## Matching a desired formation energy within crystals that contain hafnium

The aim is to find, among 12 crystals that contain hafnium, a crystal whose formation energy is -2.351 eV/atom within 0.100 eV/atom. Each candidate is calculated in turn with MACE-MPA-0 in MACE 0.3.16. For each candidate, the mean nearest-neighbour distance has been calculated before. These values are summarised in the table that follows.

| candidate | structure | mean nearest-neighbour distance (Å) |
|---|---|---|
| MgHfIn2O6 | P-3m1 | 2.1202 |
| Hf2Ag | I4/mmm | 3.0071 |
| HfTaSi | Ima2 | 2.6695 |
| Ca2Hf3PbO9 | P4/mmm | 2.2165 |
| HfMo | Cmmm | 2.8072 |
| Hf2TaNiSi4 | Pm | 2.4671 |
| HfHgO3 | R-3c | 2.1367 |
| ZrHf4N5 | Immm | 2.2504 |
| Zr2HfTaN4 | P4mm | 2.2290 |
| HfSiGeO6 | P2 | 1.7029 |
| Sc2Hf4FeSb2 | Amm2 | 2.7839 |
| HfCoSi4 | Amm2 | 2.4272 |

Among crystals that contain hafnium, a larger mean nearest-neighbour distance mostly goes with a higher formation energy. This is known from earlier results. We use it to choose the next candidate. Candidate 1 is Hf2Ag. Its formation energy is -0.115 eV/atom. Too high a result calls for a smaller mean nearest-neighbour distance. The candidate ZrHf4N5, at 2.2504 Å, gives -1.805 eV/atom. A linear estimate gives a mean nearest-neighbour distance of about 2.0059 Å. Among the remaining candidates, MgHfIn2O6 comes closest at 2.1202 Å. It gives -2.352 eV/atom. This crystal is the one that was sought. Its value matches the target of -2.351 eV/atom within the tolerance.